# Crystals that contain oxygen: looking for a suitable Young's modulus

To find a crystal with a Young's modulus of 369 GPa (within 8 GPa) among 10 crystals that contain oxygen, I ran MACE-MPA-0 calculations in MACE, one candidate after another.

The candidates' volumes per atom, from calculations done earlier, are set out in this table:

| candidate | volume per atom (Å³) |
|---|---|
| TiTa2NbO8 (P-1) | 11.820 |
| IrO2 (rutile) | 11.110 |
| NbAlO4 (Pbcn) | 10.464 |
| Mg6SO5 (P2/m) | 10.892 |
| La3TiAl2O9 (Cmmm) | 11.513 |
| YAlGaInO6 (R3) | 11.118 |
| Cu2GeSnO4 (P-3m1) | 13.741 |
| ZrTiSn2O6 (R3m) | 14.356 |
| HfSi2GeO8 (Pm) | 9.511 |
| CaMnSnO4 (Imma) | 14.325 |

Past results for crystals that contain oxygen show the volume per atom and Young's modulus moving in opposite directions for the most part, with a larger volume per atom generally meaning a lower Young's modulus. That shaped the order of the search.

The search began with IrO2, giving 221 GPa.

That is too low, so the next candidate had a smaller volume per atom: HfSi2GeO8, at 9.511 Å³. It gave 365 GPa.

So this is the crystal in question, and the search ended after two runs.